The task is to find which of 13 crystals with the cubic perovskite structure that contain oxygen has a longitudinal speed of sound of 5.99 km/s, within 0.10 km/s. The longitudinal speed of sound is calculated for one candidate at a time, with SevenNet-0 in SevenNet.

The table below lists the known mean atomic mass of each candidate.

| candidate | mean atomic mass (u) |
|---|---|
| BaGeO3 | 52 |
| TaHgO3 | 86 |
| CaGeO3 | 32 |
| BaSnO3 | 61 |
| CaSnO3 | 41 |
| CaNbO3 | 36 |
| ScInO3 | 42 |
| LaScO3 | 46 |
| HfSnO3 | 69 |
| YCuO3 | 40 |
| TiGeO3 | 34 |
| BaRuO3 | 57 |
| SrGeO3 | 42 |

For crystals with the cubic perovskite structure that contain oxygen, earlier results link mean atomic mass and longitudinal speed of sound. A higher value of one mostly comes with a lower value of the other. The choice of candidates follows this.

Candidate 1 is TaHgO3, with a longitudinal speed of sound of 4.85 km/s. The result is too low. So the search turns to a lower mean atomic mass. The choice is HfSnO3, at 69 u. Its result is 5.80 km/s. By a straight line through the last two points, the target lies near a mean atomic mass of 66 u. Of the candidates left, BaSnO3 is closest, with 61 u. It yields 5.95 km/s. The tolerance is met. The search ends after three runs.